We searched for the biaxial strain in the (11-20) plane that gave Mg2ZnCdO4 (P3m1) a maximum zone-centre phonon frequency without LO shift of 609.22 cm⁻¹, within 1.00 cm⁻¹. The calculations used PBEsol in the unnamed plane-wave code. The available settings were -2, -1, 0, +1 and +2 %. No others could be used.

First we tried 0 %. That gave 614.51 cm⁻¹. The value lay above the target. One run could not tell us which way to move. At +1 %, we got 608.70 cm⁻¹. That met the tolerance. The search was over after two runs.